Problem: at which biaxial strain in the (001) plane does the in-plane stress of Zr3HfC4 (P4/mmm) reach 2.493 GPa, to within 0.600 GPa? We answer this with PBEsol calculations in VASP. Keep in mind that calculations are available only at -1, -0.5, +0.5 and +1 %, so the answer has to be one of these settings.

The calculation at −1 % comes out at −6.049 GPa. So far the result is too low. Recall that more stretching needs more tensile stress. Following that, we try −0.5 % next and obtain −2.931 GPa. Fitting a straight line to the last two results suggests +0.37 %. Rounding to the nearest available setting, we run +0.5 % and get 2.757 GPa. That is close enough to the target of 2.493 GPa, and the search ends after three runs.